**Searching crystals that contain aluminium for a chosen effective hole mass**

Goal: among 11 crystals that contain aluminium, find one whose effective hole mass is 0.246 mₑ within 0.020 mₑ. Method: r2SCAN calculations in the unnamed code, one candidate after another. The crystal structures were relaxed beforehand with a different method, PBE. Each candidate's band gap is known from earlier calculations. The values are:

\begin{tabular}{lrr}
\hline
candidate & structure & band gap (eV) \\
\hline
Al2GaAs3 & Cm & 1.5 \\
AlInP2 & R3m & 1.5 \\
Al3GaIn2N6 & P1 & 2.3 \\
Al3In2As5 & C2 & 1.3 \\
GaAlP2 & Cm & 1.9 \\
YScAl2O6 & P4/mmm & 2.2 \\
Y2ScAlN4 & Cm & 2.3 \\
GaAlSb2 & Cm & 0.6 \\
Al5Sb2As2P & Cm & 1.3 \\
LuAl3O6 & R3 & 5.7 \\
Sc7AlN8 & C2/m & 0.5 \\
\hline
\end{tabular}

Earlier results for crystals that contain aluminium show that those with a larger band gap mostly have a larger effective hole mass. This rule guides the choice of the next candidate. Starting with Y2ScAlN4, we obtain 0.693 mₑ. The value exceeds the target, so a crystal with a smaller band gap comes next. For Al3In2As5, with 1.3 eV, the result is 0.190 mₑ. To raise the result, we choose a larger band gap. The candidate Al2GaAs3 (1.5 eV) gives 0.254 mₑ. This crystal meets the target of 0.246 mₑ within the tolerance. The search ends here, after three runs.